This section determines the strain along [0001] under uniaxial stress for which the transverse strain of Al3Sb2As (P3m1) is 0.278 % within 0.060 %. All runs use LAK in VASP. Runs are available at -3, -1.5, +1.5 and +3 % and at no intermediate or further settings.

Starting at -3 %, the calculated value is 0.609 %.

So far the result is too high. From physics, a crystal that is stretched in one direction usually shrinks across it. Accordingly, +1.5 % was run next, and it gave -0.271 %.

From the last two runs, a linear estimate gives roughly -1.3 %. The next run is therefore at -1.5 %, the nearest possible setting, and gives 0.289 %.

This is sufficiently close to the target of 0.278 %, so the search ends after three runs.